Strain along [100] under uniaxial stress as a control on the mean nearest-neighbour distance of Zr2HfNi3 (Amm2)

I sought the strain along [100] under uniaxial stress at which the mean nearest-neighbour distance of Zr2HfNi3 (Amm2) comes to 2.677 Å with a tolerance of 0.002 Å, running PET-OMat-S calculations in UPET at several settings. Calculations are available only at the following settings: 0, +1.2, +2.4 and +3.6 %.

The run at 0 %, with which I began, gives 2.644 Å. The value so far is too low. Since stretching a crystal usually moves its atoms apart, I move to +2.4 %, which gives 2.670 Å. On a linear estimate from the last two runs, the target lies at about +3.0 %. The next run was therefore at +3.6 %, which is as close as the settings allow, and it gives 2.676 Å. The search ends at +3.6 % with 2.676 Å, within tolerance of the target, after three runs.